Calculations with PBE in CP2K 2026.2 were used to find at which pressure the lattice parameter a of Si5Ge2C3 (I-4m2) came to 3.366 Å, within 0.003 Å. Only the settings 0, 1.5, 3, 4.5 and 6 GPa were open to calculation.

The run at 4.5 GPa came first and gave 3.335 Å. 3 GPa was tried next and gave 3.349 Å. It had been chosen because the value was too low and because pressure usually shortens the lattice parameters. A linear estimate from the last two runs gave about 1.2 GPa, and the calculation was therefore made at 1.5 GPa, the nearest setting, yielding 3.364 Å. With this value inside the tolerance, the search was complete after three runs.